The aim here is to find the biaxial strain in the (10-10) plane at which AlAs (wurtzite) has a density of 3.64 g/cm³, within 0.01 g/cm³, using PBE calculations in Quantum ESPRESSO. The permitted settings are fixed at -3, -2, -1 and 0 %, and no other values can be requested.

The first run, at 0 %, gives 3.59 g/cm³. At this point the result is too low. It is known that stretching a crystal usually lowers its density, so the search moves to -2 %, obtaining 3.69 g/cm³. A linear estimate from the last two results puts the target at roughly -1.0 %, so the next run is at -1 %. It gives 3.64 g/cm³. With this value inside the tolerance, the workflow finishes.